We search 15 crystals of space group I4_1/amd for an elastic constant C11 of 402.83 GPa, within 20.00 GPa. Each candidate is calculated in turn with PET-OMAD-S in UPET. Earlier calculations provide the formation energy for each candidate, as listed in the table.

| candidate | formation energy (eV/atom) |
|---|---|
| BaLi4N2 | -0.456 |
| MoB | -0.557 |
| CaSi2 | -0.430 |
| Al2Mo | -0.157 |
| Sb2Se | -0.074 |
| Ge2C | 0.550 |
| HfZnN2 | -1.055 |
| WB | -0.410 |
| HfTiC2 | -0.917 |
| ScInN2 | -0.913 |
| TiNbC2 | -0.823 |
| HfNbC2 | -0.855 |
| ZrHfN2 | -1.961 |
| SrSi2 | -0.428 |
| SiGe2 | 0.010 |

For crystals of space group I4_1/amd, a higher formation energy mostly goes with a lower elastic constant C11. The search uses this trend to pick candidates. First comes BaLi4N2. Its result is 112.69 GPa. The result is too low. We turn to a lower formation energy and choose HfZnN2 (-1.055 eV/atom). It yields 411.55 GPa. This is the crystal that was sought.